The question is which of 12 crystals that contain tin has a shear modulus of 108 GPa, to within 5 GPa. We answer it with PET-OMAD-S+D3(BJ) calculations in UPET, one candidate at a time. The table below lists the volume per atom of each candidate from earlier calculations.

```
candidate                  volume per atom (Å³)
SrSnO3 (cubic perovskite)                13.125
Cs2Sn2Br3Cl3 (P4mm)                      34.416
BaSnO3 (cubic perovskite)                13.774
Si5SnC6 (P3m1)                           11.021
Rb2GeSnBr6 (P4/mmm)                      33.590
Ge5SnC6 (P31m)                           12.282
Si4SnC5 (P3m1)                           11.197
MgSnN2 (R3m)                             13.746
Si4SnC5 (R3m)                            11.197
SnC7 (P-43m)                              7.856
Ba2TiSnO6 (Fm-3m)                        13.019
GeSnO4 (Cmmm)                            10.634
```

For crystals that contain tin, earlier results link a larger volume per atom to a lower shear modulus in most cases, which directs the search.

1. The first candidate, SrSnO3, gives 96 GPa.
2. Being below the target, this points to a crystal with a smaller volume per atom, and Si4SnC5 (R3m), at 11.197 Å³, yields 145 GPa.
3. A linear estimate from the last two points suggests a volume per atom near 12.653 Å³. The closest remaining candidate is Ba2TiSnO6, at 13.019 Å³, giving 105 GPa.

With this result, the search finds the crystal that matches the target of 108 GPa.